### Which of the crystals of space group Fm-3m has the wanted elastic constant C44

The task is to find, among 14 crystals of space group Fm-3m, one with an elastic constant C44 of 63 GPa within 4 GPa. Each candidate is calculated in turn with MACE-MPA-0+D3(BJ) in MACE.

Given data: the mean nearest-neighbour distance of every candidate, taken from earlier calculations.

\begin{tabular}{lr}
\hline
candidate & mean nearest-neighbour distance (Å) \\
\hline
LiLaSn2O6 & 2.1846 \\
Ba2TiSnO6 & 2.1730 \\
Ba2SnPbO6 & 2.2643 \\
BaTi2PbO6 & 2.1542 \\
Na2TaNbO6 & 2.1488 \\
SrTi2SnO6 & 2.1232 \\
Sr2ScNbO6 & 2.1822 \\
Cs2TeI6 & 3.2279 \\
TiSnPb2O6 & 2.1481 \\
RbLiTa2O6 & 2.1644 \\
Ba2ZrPdO6 & 2.2168 \\
Sr2ZrPdO6 & 2.1699 \\
Cs2PtI6 & 3.0053 \\
Ba2BiSbO6 & 2.2508 \\
\hline
\end{tabular}

Guide for the choice: in earlier results for crystals of space group Fm-3m, the elastic constant C44 is mostly lower where the mean nearest-neighbour distance is larger. Candidate one, LiLaSn2O6, has an elastic constant C44 of 70 GPa. To bring the value down, Ba2BiSbO6 is taken next, since its mean nearest-neighbour distance is larger (2.2508 Å). The result is 43 GPa. The result lies below the target, so Ba2ZrPdO6, whose mean nearest-neighbour distance is smaller at 2.2168 Å, is tried. It gives 64 GPa. Match found. The search is complete after three runs.